Ca2GeO4 (I4/mmm): finding the pressure for a given minimum direct gap

Question: at which pressure does the minimum direct gap of Ca2GeO4 (I4/mmm) reach 3.617 eV, within 0.040 eV? Calculations with PBE in SIESTA answer it. A relaxation with PBEsol preceded these calculations. Only the following settings are available: 0, 5, 10 and 15 GPa.

A first calculation at 10 GPa yields 4.216 eV. The result exceeds the target. To find the direction, a second run is made at 0 GPa. Result: 3.615 eV.

This lies within the tolerance. The search ends. For exactly 3.617 eV, interpolation gives about 0.03 GPa.